This section looks for the pressure at which LuYAl2O6 (I-42m) has a maximum zone-centre phonon frequency without LO shift of 840 cm⁻¹. A deviation of 4 cm⁻¹ is allowed. The calculations use PBE in VASP. The set of possible settings is 0, 5, 10, 15 and 20 GPa, and no others can be run.

The first run, at 0 GPa, gives 780 cm⁻¹. The first result, taken at the outermost setting, was under the target. The search can only move one way from there, so 10 GPa followed, giving 827 cm⁻¹. I drew a straight line through the last two results. It meets the target at about 12.8 GPa. The nearest setting is 15 GPa, which gives 849 cm⁻¹. The target of 840 cm⁻¹ cannot be met with the available settings. It lies between the results of the neighbours 10 GPa and 15 GPa. Both results are outside the tolerance. The nearest is 15 GPa, at 849 cm⁻¹. The target would be reached at about 13.0 GPa on a straight line between them.